### Search over strain along [001] under uniaxial stress for a target uniaxial stress of Sc3Al2GaN6 (Cm)

Target: a uniaxial stress of 1.766 GPa for Sc3Al2GaN6 (Cm), within 0.400 GPa. Parameter: strain along [001] under uniaxial stress. Method: PBEsol in VASP 6.6.1. Calculations are available only at the following settings: -1.6, -0.8, +0.8 and +1.6 %.

The first run, at +1.6 %, gives 3.963 GPa. The current result is too high. Since more stretching needs more tensile stress, the next run uses -0.8 %, on the side this indicates. It gives -1.974 GPa. A linear estimate from the last two points puts the target near +0.71 %. The run at +0.8 %, the closest available setting, gives 1.982 GPa. This meets the target of 1.766 GPa within the tolerance, and the search stops here.